Using MACE-MPA-0 in MACE 0.3.16, we calculate the Debye temperature of 14 crystals that contain magnesium one at a time until we find one at 485 K, within 20 K.

For each candidate we already know the mean atomic mass, as shown below.

| candidate | structure | mean atomic mass (u) |
|---|---|---|
| Li2LuMg | Heusler | 53 |
| Mg3Se2S | Cmc2_1 | 44 |
| MgGe2B2 | Pnnm | 38 |
| MgBi2O6 | P-42_1m | 60 |
| MgSe | wurtzite | 52 |
| Mg2ZnCdW4O16 | C2 | 51 |
| CaMgAl4O8 | F-43m | 21 |
| Sr2MgNb2PbO9 | P-3m1 | 49 |
| MgTiO3 | cubic perovskite | 24 |
| Na2Mg2SbP | Cm | 41 |
| MgSc2Si2O8 | P-3c1 | 23 |
| Mg4TeS3 | Pm | 40 |
| MgCo3C | Pm-3m | 43 |
| MgSiAs2 | Pna2_1 | 51 |

For crystals that contain magnesium, previous results suggest that the mean atomic mass and the Debye temperature tend to move in opposite directions: a higher mean atomic mass mostly means a lower Debye temperature. The search makes use of this. The search begins with MgBi2O6, with a Debye temperature of 348 K. Too low. We therefore moved to a lower mean atomic mass and took Sr2MgNb2PbO9, with 49 u. It yields 471 K. This crystal is the one we were looking for, so the search stops here.